Runs with MACE-MPA-0 in MACE 0.3.16 are to find the biaxial strain in the (001) plane at which the volume per atom of NbWSi4 (P2_1/m) is 14.5 Å³, within 0.1 Å³. Choice of setting is restricted to -1.2, 0, +1.2 and +2.4 %.

First run at 0 %: 14.0 Å³. So far the value is too low. It is known that stretching a crystal usually gives it more volume, so the next run uses +1.2 % and gives 14.2 Å³. The last two points, joined by a straight line, give about +3.0 %. Closest available is +2.4 %, giving 14.5 Å³. This is within tolerance, and the search ends after three runs.